Using LDA in CP2K 2026.2, I searched for the pressure at which Al2GaInSbAs3 (Pm) has a mean nearest-neighbour distance of 2.4958 Å, with a tolerance of 0.0030 Å. For this part of the report, the only settings that could be modelled were 0, 1, 2 and 3 GPa.

A first run was made at 0 GPa, and the result is 2.5029 Å. It is known that pressure usually brings the atoms closer together. As the result up to this point was too high, this pointed towards 1 GPa, which gave 2.4903 Å. The search found no setting within the tolerance. The results for 0 GPa and 1 GPa, which are neighbours, lie on either side of the target of 2.4958 Å. Of these, 1 GPa is closer, with 2.4903 Å. By linear interpolation, the target would be reached at about 0.6 GPa.